## Selecting gallium-doped crystals that contain silicon by substitution energy

Calculations with PBEsol in VASP, done one candidate at a time, are used to find which of 10 gallium-doped crystals that contain silicon has a substitution energy of 0.87 eV within 0.10 eV. The table lists the change in volume per atom for each candidate, known from earlier calculations.

| candidate | crystal structure | defect | change in volume (%) |
|---|---|---|---|
| Pd2Si | antifluorite | Ga-doped, cell of 24 atoms | 0.66 |
| Si3Sn3N8 | P-6 | Ga-doped, cell of 28 atoms | 2.35 |
| CoSi2 | fluorite | Ga-doped, cell of 24 atoms | 1.06 |
| SiGe2SnO8 | C2 | Ga-doped, cell of 24 atoms | -2.23 |
| ZrSiC2 | R3m | Ga-doped, cell of 28 atoms | 1.18 |
| PtSi | Pnma | Ga-doped, cell of 32 atoms | 0.29 |
| HfTi3Si8 | Amm2 | Ga-doped, cell of 36 atoms | 0.47 |
| Co2NiSi6 | P-3m1 | Ga-doped, cell of 36 atoms | 0.71 |
| Na2CdSiO4 | C222_1 | Ga-doped, cell of 32 atoms | 1.43 |
| Cu2HgSiS4 | Pmn2_1 | Ga-doped, cell of 32 atoms | -0.52 |

Within gallium-doped crystals that contain silicon, earlier results link a larger change in volume per atom to a higher substitution energy in most cases, which guides the choice of candidates.

1. A first calculation, for Ga-doped Cu2HgSiS4, yields 0.04 eV.
2. Since the result falls short of the target, Ga-doped PtSi follows, its change in volume per atom being larger at 0.29 %. The result is -0.24 eV.
3. With Ga-doped PtSi, the result moves the wrong way, which shows that change in volume per atom alone does not decide the outcome. With the result too low, Ga-doped CoSi2 is chosen for its larger change in volume per atom of 1.06 %. It returns 0.82 eV.

The search ends here, since this crystal meets the target of 0.87 eV.